**Adjusting the pressure to obtain the required change in volume per atom in Sc2Ge2O7 (C2/m)**

This section determines, by rigid-ion Morse calculations in LAMMPS, the pressure that brings the change in volume per atom of Sc2Ge2O7 (C2/m) to -4.9 % with a tolerance of 0.2 %. Calculations can be run only at the following settings: 3, 6, 9 and 12 GPa.

At 3 GPa, the starting point, the result is -1.8 %. The first run was made at one end of the range of settings, and its value came out too high. Only settings on one side of it therefore remain, so 6 GPa was run next, giving -3.4 %. A straight line through the last two runs reaches the target at about 8.8 GPa. The nearest available setting is 9 GPa, which gives -4.9 %. The target is reached to within tolerance, and the search ends.